The target for CdSe (wurtzite) is a Grüneisen parameter of 0.290, within 0.020. The setting to find is the share of Cd replaced by Zn, and PBEsol calculations in VASP are used for it. The available settings are 0, 25, 50, 75 and 100 %, and no others.

We start at 75 % and get 0.645. That is too high. One run alone does not tell which way to go, so the next is at 100 %. It gives 0.758. The result moved away from the target, so we go to the other side, at 25 %, and get 0.432. Closer, but not there yet. We continue to 0 % and get 0.299. Close enough to the target of 0.290. The search ends after four runs.